**Reaching a chosen uniaxial stress in Cu3Sn (Pmmn) by adjusting strain along [010] under uniaxial stress**

The question here concerns Cu3Sn (Pmmn): what strain along [010] under uniaxial stress brings its uniaxial stress to 1.062 GPa, give or take 0.200 GPa? Calculations with PBEsol, carried out in VASP 6.6.1, provide the answer. For this question we are restricted to runs at -2.4, -1.2, +1.2 and +2.4 %.

The first run, at -2.4 %, gives -2.690 GPa. The result up to this point is too low. It is known that more stretching needs more tensile stress, so the setting has to be shifted accordingly, and with +1.2 % the calculation gives 1.104 GPa. This meets the target of 1.062 GPa within the tolerance, and so the search is finished. The runs, interpolated, put the setting for exactly 1.062 GPa at approximately +1.16 %.